Searching crystals of space group P2 for a chosen longitudinal speed of sound

One by one, 12 crystals of space group P2 are calculated with PET-OMat-S in UPET 0.3.1, with the goal of finding a longitudinal speed of sound of 2.946 km/s within 0.100 km/s.

As a starting point, the following table gives the volume per atom of each candidate, taken from earlier calculations.

```
candidate,volume per atom (Å³)
Hf2WGeO8,14.26
ZrHfTiMoO8,13.49
CdHgTeS,28.30
HfTiTa2Si8,14.94
MgCdW2O8,12.38
HfV2WO8,12.96
MgZnTe2O8,11.58
Ti2Al5Pt,15.92
Cd6TeSe3S2,26.25
HfTiNbMoO8,13.47
NiAuSn6Bi2,26.03
TiV2WO8,11.04
```

Earlier results for crystals of space group P2 show that those with a larger volume per atom mostly have a lower longitudinal speed of sound. This trend guides the choice among the candidates.

1. For HfV2WO8, the first candidate, the calculated longitudinal speed of sound is 5.881 km/s.
2. Being above the target, this result leads us to NiAuSn6Bi2, which has a larger volume per atom of 26.03 Å³. The calculation returns 2.722 km/s.
3. As the value is too low, the next candidate should have a smaller volume per atom. For Ti2Al5Pt, with 15.92 Å³, the calculation gives 5.536 km/s.

Taken together, the results so far and the rule that guided the search place the wanted crystal at a volume per atom between 15.92 Å³ and 26.03 Å³. None of the untried candidates falls in that range, so the search ends here without a match. The closest result came from NiAuSn6Bi2, with 2.722 km/s.